We wish to determine the share of Sb replaced by As for which NbFeSb (half-Heusler) has a longitudinal speed of sound of 6.444 km/s, allowing a tolerance of 0.030 km/s. Each trial is a calculation with PBEsol, carried out in VASP 6.6.1. Runs may be carried out at 0, 25, 50, 75 and 100 %, and at no other settings.

A first calculation at 50 % gives a value of 6.107 km/s. The result lies below the target. To learn in which direction to move, we make a second run at 75 % and obtain 6.270 km/s. The last step went in the right direction but not far enough, so we go further, to 100 %. This gives 6.461 km/s. This lies within the tolerance of the target, and the search ends here after three runs. An interpolation between the runs places the exact value 6.444 km/s at roughly 97.8 %.